This search uses PBE in the unnamed code to find the strain along [001] under uniaxial stress at which InTlBrCl (P4mm) reaches a mean nearest-neighbour distance of 3.2856 Å within 0.0020 Å. Keep in mind that the search is limited to the settings -1, 0, +1 and +2 %, because runs can only be carried out at these.

We begin at 0 % and obtain 3.2736 Å. We are below the target. To learn which way to go, we need a second run, and at +1 % it gives 3.2616 Å.

The last two runs define a straight line, and it meets the target at about −1.0 %. Since −1 % is the nearest setting we can use, we run there and find 3.2863 Å. This meets the target within the tolerance, and the search stops here. All together, three runs were made.